This search concerns Si2GeN4 (Cc) and its volume per atom. The target is 10.800 Å³, with a tolerance of 0.010 Å³. The setting to vary is the biaxial strain in the (010) plane, and the runs use GFN1-xTB in tblite. Calculations are available only at -1, -0.5, 0, +0.5 and +1 %.

We begin with a run at +1 %. This gives 11.004 Å³. The current value is too high. From physics, stretching a crystal usually gives it more volume. The search therefore moves to 0 %. This run gives 10.872 Å³. The last two runs define a straight line. That line meets the target at about −0.55 %. The next run is at the nearest available setting, −0.5 %, and gives 10.803 Å³. That meets the target of 10.800 Å³. No further runs are needed.

The runs described above are summarized in the next table. Their order is the order in which they were made.

```
strain (%),volume per atom (Å³)
1,11.004
0,10.872
-0.5,10.803
```